Target: a maximum zone-centre vibration frequency of 206.9 cm⁻¹ for GaInSb2 (R3m), within 2.0 cm⁻¹. Variable: share of Sb replaced by As. Method: r2SCAN in the unnamed code. The settings at which a run can be performed are 0, 16.7, 66.7, 83.3 and 100 %, and no intermediate values are available.

The first run, at 100 %, gives 248.1 cm⁻¹. The first run used the outermost setting and gave a value that is too high. Only settings on one side remain, so the next run uses 66.7 %. It gives 237.0 cm⁻¹. Still short of the target, so the setting is pushed further to 16.7 %. Result: 226.2 cm⁻¹. The last step moved the value in the right direction but not far enough. The next run goes further, to 0 %, and gives 206.4 cm⁻¹. This is within the tolerance of the target, and the search stops after four runs.